Calculations at the PBE level with Quantum ESPRESSO were used to find the biaxial strain in the (001) plane for which the mean nearest-neighbour distance of CaTiO3 (I4/mcm) equals 2.050 Å to within 0.001 Å. No runs are possible at settings other than -2, -1, 0, +1 and +2 %.

The search was started at 0 %, where 2.057 Å was found. The value obtained so far was too high. Since stretching a crystal usually moves its atoms apart, the search moved to -2 %, which gave 2.042 Å.

From a straight line through the two most recent points, the target is expected at about -0.9 %. The run at -1 %, the nearest available setting, yielded 2.050 Å. The deviation from the target of 2.050 Å is smaller than the tolerance, and the search was stopped at this point.